# Picking a crystal from crystals with the rock-salt structure by its density

The question is which of 12 crystals with the rock-salt structure has a density of 7.0 g/cm³, within 0.2 g/cm³. I calculated candidates one at a time using HSE06 in the unnamed code. The table below lists the mean atomic mass of each candidate, which was already known.

| candidate | mean atomic mass (u) |
|---|---|
| NaH | 12.00 |
| CdO | 64.20 |
| SrTe | 107.61 |
| PbTe | 167.40 |
| LaS | 85.48 |
| SrO | 51.81 |
| CdSe | 95.69 |
| BeTe | 68.31 |
| AlN | 20.49 |
| PbSe | 143.09 |
| LiF | 12.97 |
| CdTe | 120.00 |

In earlier results for crystals with the rock-salt structure, the density is mostly higher when the mean atomic mass is higher. This trend guides the choice. I began with SrO and got 5.0 g/cm³. Below the target, so I went to a higher mean atomic mass. CdSe (95.69 u) gives 6.9 g/cm³. That matches the target of 7.0 g/cm³ within the tolerance, so this crystal is the one, found after two runs.